The target is a strain normal to the plane of -0.8 % for GaInO3 (R32), with a tolerance of 0.2 %. We vary the biaxial strain in the (0001) plane and calculate each setting with PET-MAD-S 1.6 in UPET 0.3.1. Only the settings -2, -1, +1 and +2 % can be computed, and the search is restricted to these values.

The search begins at -2 %, with a result of 1.8 %.

The result so far is too high, and a crystal that is stretched in a plane usually gets thinner across it. On that basis the search continues with +1 %, which returns -0.9 %.

The result lies within the tolerance, which completes the search after two runs.